Choice of a crystal with a prescribed Young's modulus from crystals that contain indium

This section looks among 11 crystals that contain indium for one whose Young's modulus lies within 7.0 GPa of 131.7 GPa. Each candidate was calculated in turn with PET-OMat-S in UPET.

The mean nearest-neighbour distance of each candidate is known from earlier calculations and is listed in the following table.

```
candidate           mean nearest-neighbour distance (Å)
GaIn2N3 (Pm)                                      2.060
Y4InAgHg2 (R-3m)                                  3.182
In5As2P3 (Imm2)                                   2.599
In2NiS4 (spinel)                                  2.377
GaIn5N6 (P31m)                                    2.093
Y2Sc4GaInN8 (Fmm2)                                2.206
InCo3NiCu3 (P-6m2)                                2.517
Al2Ga3InP6 (P-4m2)                                2.403
ScAlInBP4 (Cm)                                    2.230
InAu2SnSb (P3m1)                                  2.847
ScAlIn2N4 (R3m)                                   2.232
```

Earlier results show a tendency among crystals that contain indium: a larger mean nearest-neighbour distance mostly goes with a lower Young's modulus. This served as a guide for the choice.

A first calculation for Y2Sc4GaInN8 gave 237.4 GPa. The value was too high. InCo3NiCu3 has a larger mean nearest-neighbour distance (2.517 Å) and gave 135.3 GPa. This crystal is the one that was sought, and the search ended after two runs.